**Minimum direct gap across films with (100) faces: a targeted search**

Among 13 films with (100) faces, one is sought whose minimum direct gap lies within 0.100 eV of 2.434 eV. Each candidate is calculated in turn with PBE in Quantum ESPRESSO.

Earlier calculations give the following values of mean nearest-neighbour distance for the candidates.

| candidate | crystal structure | film | mean nearest-neighbour distance (Å) |
|---|---|---|---|
| Ga2InAsP2(100) | Imm2 | 6.1 Å | 2.4208 |
| AlPO4(100) | I-4 | 10.2 Å | 1.5857 |
| TiGeO4(100) | P-42_1m | 6.8 Å | 1.8590 |
| TaIrSi2(100) | Pmn2_1 | 4.1 Å | 2.4775 |
| ZrTiO4(100) | I-4m2 | 5.9 Å | 1.9061 |
| TiWO5(100) | Pmn2_1 | 3.8 Å | 1.7791 |
| ZrO2(100) | Pca2_1 | 10.6 Å | 2.0238 |
| SrTiO3(100) | I4/mcm | 8.3 Å | 2.0112 |
| BaCaZr2O6(100) | Imm2 | 8.9 Å | 2.1180 |
| MgCd4Te5(100) | Imm2 | 9.3 Å | 2.8050 |
| Rb2S3(100) | Cmc2_1 | 3.8 Å | 2.5211 |
| MgSb2O6(100) | P4_2/mnm | 4.7 Å | 1.9564 |
| Sr2HfTiO6(100) | I4/m | 5.7 Å | 2.0267 |

For films with (100) faces, previous results show that the minimum direct gap is mostly smaller where the mean nearest-neighbour distance is larger. The next candidate is chosen with this in mind. Rb2S3(100) is calculated first, giving a minimum direct gap of 1.624 eV. Below target. Next: Ga2InAsP2(100), smaller mean nearest-neighbour distance (2.4208 Å). Result: 0.979 eV. Ga2InAsP2(100) does not follow the working rule: its result lies further from the target. The mean nearest-neighbour distance cannot be the whole story, so the search proceeds. Since the value lies below the target, MgSb2O6(100) is chosen for its smaller mean nearest-neighbour distance of 1.9564 Å. Its result is 1.704 eV. Since the value lies below the target, TiWO5(100) is chosen for its smaller mean nearest-neighbour distance of 1.7791 Å. Its result is 2.705 eV. On a linear estimate the target corresponds to a mean nearest-neighbour distance of about 1.8271 Å. Among those left, TiGeO4(100) lies closest with 1.8590 Å. Its result is 2.351 eV. This crystal meets the target of 2.434 eV, which concludes the search after five runs.